The task is to find, among 11 crystals of space group C2/m, one with a mean nearest-neighbour distance of 1.831 Å within 0.020 Å. The mean nearest-neighbour distance is calculated with PBEsol in the unnamed plane-wave code, candidate by candidate.

The candidates and their known mean atomic masses are listed below.

```json
[
  {"candidate": "AlInCu2O4", "mean atomic mass (u)": 42},
  {"candidate": "Mg2ZnCdO4", "mean atomic mass (u)": 36},
  {"candidate": "Zn6Se5S", "mean atomic mass (u)": 68},
  {"candidate": "Al4SnO8", "mean atomic mass (u)": 27},
  {"candidate": "FeRh2S4", "mean atomic mass (u)": 56},
  {"candidate": "SrHfC4", "mean atomic mass (u)": 52},
  {"candidate": "Na2Cu2MoO6", "mean atomic mass (u)": 33},
  {"candidate": "SiGeC", "mean atomic mass (u)": 38},
  {"candidate": "TiMoN2", "mean atomic mass (u)": 43},
  {"candidate": "Li3InCo2O6", "mean atomic mass (u)": 29},
  {"candidate": "ZnAlIr4B4", "mean atomic mass (u)": 90}
]
```

For crystals of space group C2/m, earlier results link a higher mean atomic mass mostly to a larger mean nearest-neighbour distance. The next candidate is chosen accordingly.

The first calculation, for Li3InCo2O6, gives 1.965 Å.

Too high. We move to a lower mean atomic mass and take Al4SnO8 (27 u), which gives 1.827 Å.

The target of 1.831 Å is met, and the search ends with this crystal.